## Adjustment of biaxial strain in the (001) plane to reach a target density of states near the Fermi level in Fe2CoNi (P4/mmm)

For Fe2CoNi (P4/mmm), the biaxial strain in the (001) plane is sought at which the density of states near the Fermi level equals 1.322 states/eV per atom within a tolerance of 0.004 states/eV per atom. The density of states near the Fermi level is calculated with LDA using VASP. All calculations used structures that had previously been relaxed with PBE. Calculations are available only at -1, -0.5, 0, +0.5 and +1 %.

Starting at 0 %, the calculation gives 1.345 states/eV per atom. The value lies above the target, but with only one point the direction in which to proceed is undetermined. A run at +1 % gives 1.299 states/eV per atom.

On a linear estimate from the last two points, the target would be met at about +0.50 %. A run at +0.5 %, the nearest setting available, gives 1.323 states/eV per atom. The target of 1.322 states/eV per atom is thus reached at +0.5 %, where the calculation gives 1.323 states/eV per atom.